Screening of crystals of space group P6_3/mmc for a given minimum direct gap

This section searches 8 crystals of space group P6_3/mmc for a minimum direct gap of 2.6 eV ± 0.1 eV. Calculations use LDA in Quantum ESPRESSO 7.5, one candidate at a time. The calculations use structures previously relaxed with rev-vdW-DF2. Mean atomic mass is already known for each candidate:

| candidate | mean atomic mass (u) |
|---|---|
| MoTe2 | 117.0 |
| WS2 | 82.7 |
| WTe2 | 146.3 |
| SnTe | 123.2 |
| WSe2 | 113.9 |
| BN | 12.4 |
| AlN | 20.5 |
| GaN | 41.9 |

In earlier results for crystals of space group P6_3/mmc, mean atomic mass and minimum direct gap mostly move in opposite directions: a higher mean atomic mass means a smaller minimum direct gap. This informs which candidate is tried.

The first candidate is SnTe. Its minimum direct gap is 0.4 eV. Below target. A candidate with a lower mean atomic mass is taken: BN, mean atomic mass = 12.4 u, giving 3.4 eV. A straight line through the last two results puts the target at a mean atomic mass of about 41.9 u. Of the candidates left, GaN comes nearest, at 41.9 u, and it gives 1.7 eV. Linear estimate from the last two results: mean atomic mass ≈ 26.3 u. Nearest remaining candidate: AlN (20.5 u), result 2.6 eV. This crystal fits the search, which ends after four runs.